Mean nearest-neighbour distance of MoAsP (Cmc2_1) as a function of thickness of a film with (010) faces

Target: a mean nearest-neighbour distance of 2.3909 Å for MoAsP (Cmc2_1), within 0.0020 Å. Setting varied: thickness of a film with (010) faces. Method: MACE-MPA-0 in MACE 0.3.16. Values are available at 5.7, 11.5, 17.2 and 22.9 Å. Other settings have no entries.

The search begins at 22.9 Å, with a result of 2.3517 Å. The first run used a setting at one end of the range. Its result was too low. Only settings on one side are left. The next run uses 17.2 Å and gives 2.3544 Å.

The last step helped, but not enough. Next is 11.5 Å. It gives 2.3596 Å. Still short of the target. We continue in the same direction to 5.7 Å, which gives 2.3921 Å. This is within the tolerance. The search ends here.